This section searches for the thickness of a film with (110) faces that brings the ionisation energy of MgSiN2 (I-42d) to 5.376 eV, to within 0.006 eV, using PBEsol calculations in Quantum ESPRESSO. Only the settings 4.9, 6.5, 8.1 and 9.8 Å are available for runs.

At 8.1 Å, the first run yields 5.359 eV.

The value is too low, but one run alone does not show the direction. A run at 9.8 Å follows and gives 5.374 eV.

This is within the tolerance of the target, so the search ends after two runs.